Selection among crystals of space group P2_13 by density of states near the Fermi level

Which of the 11 crystals of space group P2_13 has a density of states near the Fermi level of 0.713 states/eV per atom, to within 0.020 states/eV per atom? Calculations with PBEsol in GPAW answer this, taking one candidate at a time. Earlier calculations give the following values of mean nearest-neighbour distance for the candidates.

\begin{tabular}{lr}
\hline
candidate & mean nearest-neighbour distance (Å) \\
\hline
PdSi & 2.5612 \\
NiSi & 2.3475 \\
MnGa & 2.4520 \\
MoSi & 2.4291 \\
MnGe & 2.3883 \\
RhGe & 2.4459 \\
MoGe & 2.4848 \\
AlFe & 2.3650 \\
FeGe & 2.3504 \\
GaPt & 2.5925 \\
PtGe & 2.5661 \\
\hline
\end{tabular}

In earlier results for crystals of space group P2_13, the density of states near the Fermi level mostly falls as the mean nearest-neighbour distance rises: a larger mean nearest-neighbour distance goes with a lower density of states near the Fermi level. The candidates are chosen accordingly.

The first run, on MnGa, yields 0.878 states/eV per atom.

The value is above the target, which calls for a larger mean nearest-neighbour distance. MoGe, at 2.4848 Å, gives 0.730 states/eV per atom.

The tolerance is met, and this crystal is the one looked for. The search took two runs.